We look for the biaxial strain in the (001) plane at which SnPb2S3 (Immm) has a volume per atom of 25.405 Å³. A deviation of up to 0.070 Å³ is accepted. Each run is a WC calculation with GPAW. The list of possible settings is fixed: 0, +1.5, +3 and +4.5 %. Runs at other settings are not possible.

Run 1 is at 0 % and gives 24.935 Å³. The last result is too low. The relevant physics is that stretching a crystal usually gives it more volume. +3 % lies on the side this suggests. Its result is 25.866 Å³. The last two runs suggest, by a straight line, a setting of about +1.5 %. The closest we can use is +1.5 %. It gives 25.396 Å³. This value is close enough to the target of 25.405 Å³. The search took three runs.

Below is a record of each run. The first row is the first run made.

```
strain (%),volume per atom (Å³)
0,24.935
3,25.866
1.5,25.396
```